A target minimum direct gap among crystals of three elements

The aim is to find which of 12 crystals of three elements has a minimum direct gap of 1.7 eV, within 0.1 eV. The minimum direct gap is calculated for one candidate at a time with rev-vdW-DF2 in VASP.

The formation energy of each candidate is known from earlier calculations and is listed in the table below.

```
candidate  structure  formation energy (eV/atom)
Ge2NF         Pmn2_1                     −0.7085
MgSn3O4         Amm2                     −1.6990
Sn8Se7S           Cm                     −0.4885
Ca2MgSe3        Immm                     −1.8125
YTaO4          P-4m2                     −3.2927
CdSnO2          Aem2                     −1.1899
Mg3Sn5O8        P4mm                     −1.8208
BiSbS3           R3m                     −0.4108
Ga4Se3S           Cm                     −0.6039
SiPb5O8          P-1                     −1.5010
P8Se11O           P1                     −0.1500
Bi2TeS2       I4_1md                     −0.1487
```

The next candidate was chosen using a trend from earlier results for crystals of three elements: a higher formation energy mostly goes with a smaller minimum direct gap.

For the first candidate, MgSn3O4, the result is 2.1 eV. Because this is too high, we move to a higher formation energy and calculate CdSnO2, whose formation energy is −1.1899 eV/atom. This gives 1.7 eV. This crystal meets the target within the tolerance, which ended the search after two runs.